**MgNi3C (Pm-3m): the pressure at which a target product of resistivity and mean free path is reached**

The question is at which pressure the product of resistivity and mean free path of MgNi3C (Pm-3m) reaches 10.970 ×10⁻¹⁶ Ω m², within 0.040 ×10⁻¹⁶ Ω m². It is answered by r2SCAN calculations in the unnamed plane-wave code. The crystal structures had been relaxed with PBEsol before these calculations. Runs may be carried out at 0, 3, 6 and 12 GPa, and at no other settings.

The first run is made at 0 GPa, and 11.129 ×10⁻¹⁶ Ω m² is obtained. Too high a value was returned by the first run, made at an extreme setting. This left settings on a single side, of which 6 GPa was taken next. It gave 10.821 ×10⁻¹⁶ Ω m².

The linear estimate from the last two runs is about 3.1 GPa. At 3 GPa, the closest setting available, 10.981 ×10⁻¹⁶ Ω m² is obtained. This result is accepted, as it falls within the tolerance of the target. The search required three runs.

For reference, all runs are collected below in the order in which they were made.

```
pressure (GPa)  resistivity × mean free path (×10⁻¹⁶ Ω m²)
0                                                   11.129
6                                                   10.821
3                                                   10.981
```